Finding the strain along [001] under uniaxial stress that gives ScNbO4 (P2/c) a chosen static permittivity

This page records a search for the strain along [001] under uniaxial stress at which the static permittivity of ScNbO4 (P2/c) comes to 27.1, with a tolerance of 0.2. All runs use r2SCAN in the unnamed code. Any answer must be taken from the settings that can actually be run, which are -2, -1, 0, +1 and +2 %.

The search begins with a run at 0 %, giving 25.1. That falls short of the target. To find out which way to go, we add a run at +1 %, and it gives 26.0. A straight line through the last two runs reaches the target at about +2.2 %. The nearest available setting is +2 %, which gives 27.0. That is close enough to the target of 27.1, and the search stops after three runs.